**Setting the band gap of HfPbSO2 (P4/mmm) through the pressure**

This workflow searches for the pressure that brings the band gap of HfPbSO2 (P4/mmm) to 1.37 eV (tolerance 0.01 eV). Each run is a PBE calculation in CP2K 2026.2. No intermediate settings are available, as runs are limited to 0, 3, 6 and 12 GPa.

We start at 12 GPa, which gives 1.27 eV. With the first run at the limit of the range giving too low a value, the remaining settings all lie on one side of it. Of these, 3 GPa is taken next. The result is 1.42 eV.

A straight line through the last two runs reaches the target at about 6.0 GPa. The nearest available setting is 6 GPa, which gives 1.37 eV. With this value inside the tolerance, the workflow finishes.